Here's a search for the biaxial strain in the (001) plane at which Ti5Se4 (I4/m) has an in-plane stress of −1.5 GPa (tolerance 0.3 GPa). All runs are r2SCAN, done in the unnamed code. Keep in mind that runs are only possible at -1.5, -0.75, +0.75 and +1.5 %, so the answer has to be one of those settings.

The first setting tried is +1.5 %, which gives 2.7 GPa. The value so far is too high. Since more stretching needs more tensile stress, the next setting to try is +0.75 %, which gave 1.4 GPa. A straight line through the last two runs hits the target at about −0.92 %. The nearest setting available is −0.75 %, which gives −1.5 GPa. This one is inside the tolerance, which ends the search.